At which share of Al replaced by Co does the density of Al (fcc) come to 4.53 g/cm³, within 0.30 g/cm³? Calculations with PBEsol, run in VASP, are used to find out. Calculations are available only at 0, 25, 50, 75 and 100 %.

At 100 %, the first calculation gives 9.44 g/cm³. With the first result too high at an end of the range, only one side of the settings was left to try. Setting 75 % came next and yielded 7.72 g/cm³. The last two runs, joined by a straight line, reach the target at approximately 29 %. The next run is therefore at 25 %, which gives 4.36 g/cm³. This lies within the tolerance, so the search ends here.

All runs described above are listed below in the order in which they were carried out.

```json
[
  {"share replaced (%)": 100, "density (g/cm³)": 9.44},
  {"share replaced (%)": 75, "density (g/cm³)": 7.72},
  {"share replaced (%)": 25, "density (g/cm³)": 4.36}
]
```